Finding the pressure that gives Sn3PbS4 (R-3m) a chosen volume per atom

We want the pressure at which Sn3PbS4 (R-3m) has a volume per atom of 23.3 Å³, within 0.1 Å³. To find it, runs are made with r2SCAN in VASP. A run may be requested at 0, 1.5, 3, 4.5 and 6 GPa, but not at any other setting.

Starting at 0 GPa, we obtain 24.9 Å³.

As things stand the result is too high. We know that pressure lowers the volume per atom, and this points towards 1.5 GPa. That setting gives 24.3 Å³.

A linear estimate from the last two runs puts the target at roughly 4.0 GPa. We therefore run at 4.5 GPa, the closest available setting, and obtain 23.3 Å³.

The value lies inside the tolerance, so the search finishes with three runs.

All of the runs set out above are collected in the following table, in the order in which they were made.

| pressure (GPa) | volume per atom (Å³) |
|---|---|
| 0 | 24.9 |
| 1.5 | 24.3 |
| 4.5 | 23.3 |